Finding the thickness of a film with (100) faces at which VO2 (P4_2/mnm) reaches a target surface energy

At which thickness of a film with (100) faces the surface energy of VO2 (P4_2/mnm) comes to 1.100 J/m², within 0.010 J/m², is settled here by calculations with LDA in VASP 6.6.1. Within this work, runs are possible at 4.5, 6.8, 9.1 and 11.3 Å and at no other settings.

A first run is made at 4.5 Å and gives 1.238 J/m². A value that is too high at an end of the range leaves just one direction to go. So the search moves to 9.1 Å. This run gives 1.011 J/m². Since the results at 4.5 Å and 9.1 Å bracket the target, 6.8 Å is tried next and gives 1.095 J/m². The tolerance is satisfied at this point, which concludes the search.